## Tuning the band gap of LiNbO3 (R3c) by strain along [11-20] under uniaxial stress

Using PBEsol in Quantum ESPRESSO 7.5, we looked for the strain along [11-20] under uniaxial stress at which the band gap of LiNbO3 (R3c) comes to 3.430 eV, allowing a deviation of 0.005 eV. The available runs are restricted to -3, -2, -1 and 0 %, and intermediate settings were not computed.

At 0 %, the starting point, the result is 3.494 eV. With the first run at an extreme setting giving too high a value, there was only one way to go, and -2 % was run next, giving 3.432 eV. With this the target of 3.430 eV is met within the tolerance, and the search is complete.